# Na2TaNbO6 (Pmm2): which pressure gave the band gap we were after

The question was at which pressure the band gap of Na2TaNbO6 (Pmm2) would reach 2.673 eV, within 0.007 eV, and we answered it with LAK calculations in VASP 6.6.1. Only the settings 0, 3, 6, 9 and 12 GPa are admissible for the calculations.

The first run, at 0 GPa, gave 2.567 eV. That first run, at the outermost setting, gave a value that was too low. Nothing lay past it, so we went the other way to 3 GPa, and the result was 2.583 eV. The direction was right, but we had not gone far enough. We continued to 6 GPa, which came out at 2.622 eV. Going by a straight line through the two latest results, the target sat at roughly 9.9 GPa. The closest setting on offer was 9 GPa, which came out at 2.656 eV. The direction was right but the step was too short. The next run, further on at 12 GPa, gave 2.693 eV. So the search ended without a setting that hit 2.673 eV. The results for 9 GPa and 12 GPa sat on either side of it, and no setting lay between those two. Neither was within the tolerance. The nearer was 9 GPa, giving 2.656 eV. By linear interpolation the target would have been reached at about 10.4 GPa.

All of the runs from above are collected in the table below, first to last.

```
pressure (GPa)  band gap (eV)
0                       2.567
3                       2.583
6                       2.622
9                       2.656
12                      2.693
```